### Screening crystals of space group P3m1 for a target maximum zone-centre phonon frequency without LO shift

Among 10 crystals of space group P3m1, which one has a maximum zone-centre phonon frequency without LO shift equal to 330 cm⁻¹, to within 20 cm⁻¹? We answer this by calculating the maximum zone-centre phonon frequency without LO shift of candidates in turn, using PET-MAD-S 1.6+D3(BJ) in UPET. The following table lists the volume per atom of the candidates, as found in earlier calculations.

| candidate | volume per atom (Å³) |
|---|---|
| Ga7InTe3Se5 | 27.19 |
| Ga8Se7S | 23.98 |
| Ga4TeSeS2 | 24.16 |
| Ga3In5Se6S2 | 26.74 |
| MgBeHgS3 | 20.49 |
| GaAlN2 | 10.80 |
| Al4Te2SeS | 26.97 |
| GaIn3Se4 | 28.16 |
| GaInAs2 | 25.25 |
| Sb2Te2S | 29.64 |

Earlier results for crystals of space group P3m1 show that those with a larger volume per atom mostly have a lower maximum zone-centre phonon frequency without LO shift. We use this to guide the choice.

Take GaIn3Se4 first. Its calculated maximum zone-centre phonon frequency without LO shift is 262 cm⁻¹. Too low, so a smaller volume per atom is wanted. We take GaInAs2 (25.25 Å³), which yields 247 cm⁻¹. Against expectation, GaInAs2 moves us away from the target, so the volume per atom alone cannot guide the choice. We go on. To bring the value up, we move to Ga8Se7S, whose volume per atom of 23.98 Å³ is smaller. Its result is 329 cm⁻¹. That matches the target of 330 cm⁻¹, so this crystal is the one sought.